The task was to find the shear strain between [001] and [100] at which the mean nearest-neighbour distance of FeSiGe (Ima2) reached 2.4523 Å, within 0.0010 Å. This was answered with calculations using PET-OMat-S in UPET. The available settings were 0, +1.8, +3.6 and +5.4 %, and no runs were made at other values.

The first run, at 0 %, gave 2.4607 Å. The first result, obtained at the end of the available range, was too high. Only one direction was left to search, and +3.6 % was tried next. It gave 2.4430 Å.

The last two runs, joined by a straight line, pointed to about +1.7 %. The next run was therefore made at +1.8 %, the nearest available setting, and gave 2.4525 Å. This met the requirement, and no further runs were made.